The question was which of 15 crystals that contain zirconium has a maximum zone-centre phonon frequency without LO shift of 721 cm⁻¹, to within 20 cm⁻¹. I calculated the maximum zone-centre phonon frequency without LO shift for one candidate at a time with SevenNet-l3i5 in SevenNet.

Here are the mean nearest-neighbour distances of the candidates, as known from previous calculations:

```
candidate    structure  mean nearest-neighbour distance (Å)
ZrHf3N4           R-3m                                2.257
ZrHfSn2O6       P4/mmm                                2.248
ZrSiC2             R3m                                1.993
CsLaZr2O6         Amm2                                2.220
Zr3Al3PdIr2      P-62m                                2.697
Zr2CN             R-3m                                2.330
ZrHfCO            P3m1                                2.300
ZrSnPb2O6         I4mm                                2.171
Zr2HfAlN4         Pmm2                                2.170
ZrSiN2F2          Fdd2                                1.756
ZrHf2TiN4        I-4m2                                2.230
ZrSnPb2O6          R3m                                2.149
Zr3Ti3In2C2       P4mm                                2.348
ZrNi6Mo           Pmm2                                2.487
LiZr2AlO6         Pmm2                                1.995
```

Within crystals that contain zirconium, earlier results point to a lower maximum zone-centre phonon frequency without LO shift for those with a larger mean nearest-neighbour distance in most cases, so I used that as a guide.

ZrHf2TiN4 was calculated first and gave a maximum zone-centre phonon frequency without LO shift of 537 cm⁻¹.

With the result too low, I turned to ZrSiC2, which has a smaller mean nearest-neighbour distance (1.993 Å), and obtained 735 cm⁻¹.

So this is the crystal in question, and the search ended after two runs.